### Searching crystals that contain barium for a target formation energy

Question: which of 11 crystals that contain barium has a formation energy of -3.072 eV/atom, within 0.090 eV/atom? The formation energy is calculated one candidate at a time with PBE in Quantum ESPRESSO.

The table lists the mean nearest-neighbour distance of each candidate, taken from earlier calculations.

| candidate | structure | mean nearest-neighbour distance (Å) |
|---|---|---|
| BaTiO3 | Amm2 | 2.066 |
| BaAsP | P6/mmm | 2.862 |
| Ba2CaMoO6 | Fm-3m | 2.182 |
| Ba2TiRuO6 | Fm-3m | 2.175 |
| BaRu2As2 | I4/mmm | 2.652 |
| Ba3BiAs | P6_3/mmc | 3.294 |
| Rb2BaZnF6 | P4/mmm | 2.387 |
| BaPtSb | P-6m2 | 2.983 |
| BaZnPdAs2 | C2/m | 2.737 |
| Ba3Cd2Sb4 | C2/m | 3.131 |
| BaRu2PbO6 | P4/mmm | 2.168 |

In earlier results for crystals that contain barium, mean nearest-neighbour distance and formation energy mostly rise together: a larger mean nearest-neighbour distance goes with a higher formation energy. The next candidate is chosen on that basis. The search starts at BaPtSb, which gives a formation energy of -0.937 eV/atom. The result is too high. Moving to a smaller mean nearest-neighbour distance, BaTiO3 at 2.066 Å gives -3.101 eV/atom. That is within the tolerance around the target of -3.072 eV/atom, so this crystal is the answer. The search took two runs.